Among 10 films with (100) faces that contain oxygen, one is to be found whose work function equals 4.140 eV within a tolerance of 0.080 eV. The candidates are calculated one after another, with PBEsol in Quantum ESPRESSO. For each candidate, the mean nearest-neighbour distance has been calculated previously. These values are collected in the table.

| candidate | crystal structure | film | mean nearest-neighbour distance (Å) |
|---|---|---|---|
| SrFe2O3(100) | Cmmm | 7.7 Å | 1.99 |
| TaCrO4(100) | Cmmm | 12.9 Å | 1.91 |
| HfSiO(100) | P4/nmm | 6.5 Å | 2.21 |
| HfNbO4(100) | P-42_1m | 7.2 Å | 1.94 |
| RuO2(100) | rutile | 6.7 Å | 1.91 |
| SrRuO3(100) | Pnma | 5.5 Å | 2.02 |
| TaVO4(100) | Cmmm | 9.8 Å | 1.91 |
| NaNiO2(100) | C2/m | 10.0 Å | 1.97 |
| MoO2(100) | P4_2/mnm | 11.5 Å | 1.94 |
| Ba2Mn2Se2OF2(100) | I4/mmm | 6.4 Å | 2.36 |

Earlier results for films with (100) faces that contain oxygen show a tendency for a larger mean nearest-neighbour distance to go with a smaller work function, and this tendency guides the search.

1. A first calculation is made for NaNiO2(100), giving 5.171 eV.
2. The value lies above the target. A candidate with a larger mean nearest-neighbour distance is therefore needed, and HfSiO(100), with 2.21 Å, is calculated, giving 4.206 eV.

This crystal is therefore the one sought, and the search is ended.